## Finding the pressure that gives ZnTe (wurtzite) its wanted band gap

The task: find the pressure that gives ZnTe (wurtzite) a band gap of 1.65 eV, within 0.02 eV. We use revPBE in FLEUR. The crystal structures come from an earlier relaxation with PBEsol. Only the settings 0, 2, 4 and 6 GPa are available for a run, and the search stays within them.

A first run at 0 GPa returns 1.47 eV. The search starts at the end of the available range, but the value there is too low. As a result, every remaining candidate lies on one side, and 4 GPa comes next. It yields 1.76 eV. The last two runs, joined by a straight line, point to about 2.5 GPa. At 2 GPa, the nearest available setting, we find 1.64 eV. That is close enough to the target of 1.65 eV, and the search ends here.